The lattice parameter c of Co2NiSi6 (Immm) depends on the pressure, and the task is to find the setting at which it equals 11.295 Å within 0.020 Å. All calculations use PBE in VASP 6.6.1. For this question, the available settings are 0, 5, 10, 15 and 20 GPa. Runs at any setting in between cannot be made.

Starting at 0 GPa, the calculation returns 11.386 Å.

Pressure usually shortens the lattice parameters, as is known from physics. With the current value too high, this fixes the side on which the next setting lies, and 5 GPa was therefore run. Its result was 11.284 Å.

This is within the tolerance, and the search ends here after two runs.